Using r2SCAN in the unnamed code, we searched for the biaxial strain in the (0001) plane that brings the band gap of SrCa2As2 (P-3m1) to 2.042 eV, with a tolerance of 0.010 eV. Our runs are restricted to -2.4, -1.2, 0, +1.2 and +2.4 %, which means any answer must come from among these points.

The search opened with a run at 0 %, which gave 1.911 eV. Since the value was below the target and one run alone gave no indication of direction, we tried +2.4 % next and obtained 1.752 eV. A straight line through the last two runs reaches the target at about -2.0 %. The nearest available setting is -2.4 %, and the run there gave 2.039 eV. The result matches the target of 2.042 eV within the tolerance, and with three runs made the search was finished.